Which of 12 crystals of three elements reaches a longitudinal speed of sound of 4.64 km/s, within 0.10 km/s? To answer this, I computed the longitudinal speed of sound of one candidate at a time with PBEsol in the unnamed plane-wave code.

Table 1 lists the mean nearest-neighbour distance of each candidate, taken from earlier calculations.

| candidate | structure | mean nearest-neighbour distance (Å) |
|---|---|---|
| LuTaN2 | P6_3/mmc | 2.234 |
| Nb4CN2 | I4/mmm | 2.138 |
| In3As2P | Pmm2 | 2.587 |
| Pd4SiGe | P4/mmm | 2.458 |
| GaCuO2 | R-3m | 1.878 |
| TaW2Ge6 | C222 | 2.627 |
| NbPdSi | P-62m | 2.501 |
| Ti2TaW5 | I4/mmm | 2.736 |
| In5As2P3 | I-4m2 | 2.570 |
| BaZnO2 | Cmcm | 2.162 |
| BaW2S6 | C2/m | 2.405 |
| Hg2SnS3 | P-3m1 | 2.752 |

Earlier results for crystals of three elements show that those with a larger mean nearest-neighbour distance mostly have a lower longitudinal speed of sound. I used this trend to guide the choice of candidates. I began with Hg2SnS3 and found a longitudinal speed of sound of 3.59 km/s. The result lies below the target, which calls for a smaller mean nearest-neighbour distance. I took NbPdSi, at 2.501 Å, and its calculation gave 6.44 km/s. A linear estimate from the last two results places the target near a mean nearest-neighbour distance of 2.660 Å. The nearest remaining candidate is TaW2Ge6, with 2.627 Å, which gave 5.31 km/s. A straight line through the last two results puts the target at a mean nearest-neighbour distance of about 2.702 Å. Of the remaining candidates, Ti2TaW5 comes closest, at 2.736 Å, and it gave 4.67 km/s. With this result inside the tolerance, I identified this crystal as the one sought.